Using VASP with PBEsol, we search for the biaxial strain in the (001) plane at which YSe (rock salt) reaches a density of 6.18 g/cm³, within 0.03 g/cm³. Calculations are available only at the following settings: -2.4, -1.2, 0, +1.2 and +2.4 %.

At 0 %, the first calculation gives 6.05 g/cm³. The value so far is too low. Since stretching a crystal usually lowers its density, the next setting should lie on the side this indicates, so we try −2.4 %. It gives 6.32 g/cm³.

From a straight line through the two most recent results, the target lies at about −1.2 %. So the next run is at −1.2 %, the nearest available setting. It gives 6.18 g/cm³. That is close enough to 6.18 g/cm³, and the search stops after three runs.